Finding a crystal with a chosen ionisation energy among films with (001) faces

We have 9 films with (001) faces and want one with an ionisation energy of 7.009 eV, give or take 0.100 eV. The ionisation energy is calculated with WC, using SIESTA 5.4.2, for one crystal at a time.

Earlier calculations provide the mean nearest-neighbour distance for all candidates, listed here.

| candidate | crystal structure | film | mean nearest-neighbour distance (Å) |
|---|---|---|---|
| PbS(001) | rock salt | 9.0 Å | 2.89 |
| HfTiO4(001) | – | 7 Å, O at the surface | 1.92 |
| MgO(001) | – | 10 Å, Mg at the surface | 2.11 |
| BaO(001) | rock salt | 11.0 Å | 2.56 |
| GeSnO4(001) | – | 8 Å, O at the surface | 1.90 |
| PbTe(001) | rock salt | 9.7 Å | 3.16 |
| Mg3Ge2O5(001) | – | 10 Å, Ge at the surface | 2.08 |
| Ba2PbSe3(001) | – | 9 Å, Ba at the surface | 3.09 |
| Mg2PbSe3(001) | – | 9 Å, Mg at the surface | 2.86 |

The search is guided by a trend seen in earlier results for films with (001) faces, where a larger mean nearest-neighbour distance mostly goes with a lower ionisation energy.

The search starts at PbTe(001), and the ionisation energy we obtain is 4.633 eV.

We fell short, so next comes BaO(001), whose mean nearest-neighbour distance of 2.56 Å is smaller. Its result is 2.439 eV.

The result for BaO(001) moved away from the target, against the rule of thumb. So mean nearest-neighbour distance is not all that counts, and we carry on with the search. To bring the result up, we pick a crystal with a smaller mean nearest-neighbour distance, namely GeSnO4(001) at 1.90 Å. The calculation gives 7.246 eV.

From the last two results, a straight line suggests a mean nearest-neighbour distance of roughly 1.93 Å. Among the candidates still open, HfTiO4(001) is closest with 1.92 Å. It gives 7.071 eV.

That is within the tolerance, so this crystal is the one we wanted.